Search among films that contain sulfur for a target electron affinity

The task is to find which of 11 films that contain sulfur has an electron affinity of 3.18 eV, within 0.10 eV. The electron affinity is calculated for one candidate at a time with HSE06@PBE in GPAW. Structures were taken from a prior relaxation with PBEsol.

Values of band gap for each candidate, from earlier calculations, are listed below.

```
candidate          crystal structure                    film  band gap (eV)
Pb2TeS(11-20)                   P3m1                   4.3 Å           1.63
CsKS(110)               half-Heusler                   5.5 Å           2.60
NaBiS2(11-20)                   R-3m                   4.0 Å           3.06
Li2S(110)               antifluorite                   4.0 Å           4.31
Pb3TeSeS(11-20)                 P3m1                  10.9 Å           1.01
La2SO2(11-20)                  P-3m1                   6.0 Å           3.38
Zr3Sn3Se2S10(110)                  –  8 Å, Se at the surface           1.68
Na3LiS4(11-20)                 P-6m2                  10.8 Å           2.20
CaZrS3(010)                     Pnma                   5.5 Å           2.92
HgS(110)                           –  12 Å, S at the surface           1.15
CdHgS2(11-20)                   P3m1                   6.2 Å           2.54
```

Among films that contain sulfur, a larger band gap has mostly been found together with a smaller electron affinity in earlier results. This trend is used to select candidates. NaBiS2(11-20) is calculated first and gives 2.31 eV. The result falls short of the target. The next candidate has a smaller band gap: CdHgS2(11-20) (2.54 eV), which gives 4.01 eV. From a straight line through the two most recent results, the target lies at a band gap of about 2.79 eV. The next run is therefore CaZrS3(010) (band gap 2.92 eV), giving 3.80 eV. The search ends without a match. Based on the results so far and the selection rule, the wanted crystal should have a band gap between 2.92 eV and 3.06 eV, but none of the remaining candidates falls in that range. The closest result was that of CaZrS3(010), at 3.80 eV.